Matching a required formation energy within crystals of space group F-43m

The task is to identify which of 14 crystals of space group F-43m reaches a formation energy of -0.4014 eV/atom within 0.1000 eV/atom. Calculations with r2SCAN in the unnamed code treat one candidate at a time. The table below lists the mean nearest-neighbour distance of every candidate, taken from earlier calculations.

| candidate | mean nearest-neighbour distance (Å) |
|---|---|
| TiMnRhGe | 2.57 |
| InCuAgPd | 2.75 |
| Ga5CuSe8 | 2.46 |
| BaLaAgTeO6 | 2.16 |
| BaNaZrBiO6 | 2.25 |
| GaFe2Pt | 2.58 |
| SrCaZrSnO6 | 2.20 |
| BaCaGaRuO6 | 2.12 |
| BaCaInRuO6 | 2.14 |
| HfTiAl4 | 2.74 |
| MgHfTlAg | 2.98 |
| InNi2Ag | 2.66 |
| BaCaAlRuO6 | 2.09 |
| CaYMg4 | 3.22 |

Earlier results for crystals of space group F-43m show that those with a larger mean nearest-neighbour distance mostly have a higher formation energy. This guides the choice of candidates. The search starts with BaNaZrBiO6, whose formation energy comes out as -2.4009 eV/atom. This result is too low, so the next candidate has a larger mean nearest-neighbour distance: MgHfTlAg, with 2.98 Å. It gives 0.0447 eV/atom. A straight line through the previous two results reaches the target at a mean nearest-neighbour distance of about 2.85 Å. Calculating InCuAgPd, the closest remaining candidate at 2.75 Å, gives -0.1832 eV/atom. A linear estimate from the last two results puts the target near a mean nearest-neighbour distance of 2.53 Å. The nearest remaining candidate is TiMnRhGe (2.57 Å), which yields -0.5445 eV/atom. The last two results, joined by a straight line, point to a mean nearest-neighbour distance of about 2.64 Å. InNi2Ag, with 2.66 Å, is the closest remaining candidate and gives 0.1393 eV/atom. A straight line through the last two results places the target at a mean nearest-neighbour distance of about 2.59 Å. Of the remaining candidates, GaFe2Pt comes closest with 2.58 Å, and it gives -0.3153 eV/atom. With a value of -0.3153 eV/atom, GaFe2Pt meets the target of -0.4014 eV/atom. The search took six runs.